## Finding a wanted band gap among crystals that contain zinc

Among 10 crystals that contain zinc, you look for a band gap of 2.8 eV, with a tolerance of 0.1 eV. The calculations run one by one in the unnamed plane-wave code with PBEsol+U.

Earlier calculations give the volume per atom for every candidate. We collect these values in the following table.

```
candidate    structure  volume per atom (Å³)
MgZnO2            R-3m                  9.54
Mg3Zn2CdSe6       P31m                 25.18
BaZnSO            Cmcm                 18.94
MgZnSe2           P3m1                 24.31
Zn2TeSe           P3m1                 25.27
ZnCdTe2            R3m                 31.05
ZnCdSe2            R3m                 25.23
ZnAlInO4           R3m                 11.23
GdZnHgPt         F-43m                 19.44
Mg3Zn2CdTe6       P31m                 31.64
```

The choice follows a trend from earlier results for crystals that contain zinc. Where the volume per atom is larger, the band gap is mostly smaller.

The first candidate is ZnCdTe2, and its band gap comes out as 0.7 eV. That is too low, so the next candidate has a smaller volume per atom: ZnAlInO4, with 11.23 Å³. It gives 2.1 eV. The value is too low. Next is MgZnO2, whose volume per atom of 9.54 Å³ is smaller, and the result is 2.8 eV. That matches the target of 2.8 eV, and the search ends after three runs.